Among 9 crystals of four elements, which one has a Young's modulus of 45.0 GPa, within 6.0 GPa? We calculate the Young's modulus one candidate at a time with PBE in VASP. To start with, this is the mean nearest-neighbour distance of each candidate from earlier calculations:

```
candidate    structure  mean nearest-neighbour distance (Å)
Zr4Co4Sb3As      P-43m                                2.602
Mg2ZnCdO4           Pm                                2.019
MgCd3SeS3         P3m1                                2.546
Al2GaInP4          R3m                                2.399
NbCu3SeS3          R3m                                2.348
In5Sb2As2P         R3m                                2.688
ScGa2InO6        P-3m1                                2.005
CaCdAsI           Pmm2                                2.784
Zn5TeSe2S2       I-4m2                                2.453
```

For crystals of four elements, earlier results show that the mean nearest-neighbour distance and the Young's modulus mostly move in opposite directions, with a larger mean nearest-neighbour distance going along with a lower Young's modulus, and that guides the search.

1. Our first pick is CaCdAsI. It comes out at 13.5 GPa.
2. We're below the target, so we pick In5Sb2As2P, whose mean nearest-neighbour distance of 2.688 Å is smaller. That gives 43.5 GPa.

With that result, close to 45.0 GPa, this crystal is the one the search was looking for.